### GaCuTeS (R3m): finding the strain along [0001] under uniaxial stress that gives the wanted mean nearest-neighbour distance

We want the mean nearest-neighbour distance of GaCuTeS (R3m) to be 2.337 Å, give or take 0.001 Å. The setting we change is the strain along [0001] under uniaxial stress. Each run is a PBEsol calculation in VASP. Keep the available settings in mind. They are -2, -1, 0, +1 and +2 %, and nothing in between.

Our first setting is +2 %. It gives 2.351 Å. With the value too high, we look to what we know: stretching a crystal usually moves its atoms apart. This points to 0 %, which gives 2.344 Å. Draw a straight line through the last two results. It hits the target near -2.0 %. We run at -2 %, the closest setting we have, and get 2.337 Å. Good, that is within the tolerance. No more runs are needed.